Finding the strain along [110] under uniaxial stress that gives Al2CoO4 (spinel) a chosen volume per atom

The goal is to find the strain along [110] under uniaxial stress that gives Al2CoO4 (spinel) a volume per atom of 9.233 Å³, within 0.007 Å³. Calculations with rigid-ion Morse in LAMMPS are used for this. We were limited to runs at -3.6, -2.4, -1.2 and 0 %.

The search begins at 0 %. Here the result is 9.366 Å³. So far the result is too high. Since stretching a crystal usually gives it more volume, the next setting should be −1.2 %. The run with −1.2 % gives 9.323 Å³. I drew a straight line through the last two results. It meets the target at about −3.7 %. The nearest setting is −3.6 %, which gives 9.229 Å³. This result is within the tolerance of the target. The search ends here.